## Finding the share of P replaced by As that gives AlGa2P3 (I-4m2) a target mean nearest-neighbour distance

This search looks for the share of P replaced by As that brings the mean nearest-neighbour distance of AlGa2P3 (I-4m2) to 2.42 Å within 0.01 Å, using the unnamed code with PBEsol. Only the following settings are available for runs: 0, 33.3, 50, 83.3 and 100 %.

The first run, at 0 %, gives 2.36 Å.

With the first run at the end of the range already too low, every remaining candidate lies on one side. The workflow picks 50 % and obtains 2.39 Å.

The last two results, joined by a straight line, point to about 100 %. Running at the nearest available setting, 100 %, gives 2.45 Å.

Drawing a straight line through the last two points puts the target near 75 %. We run at 83.3 %, the closest setting we can use, and get 2.42 Å.

So 83.3 % is the setting we were looking for, with a value of 2.42 Å, found in four runs.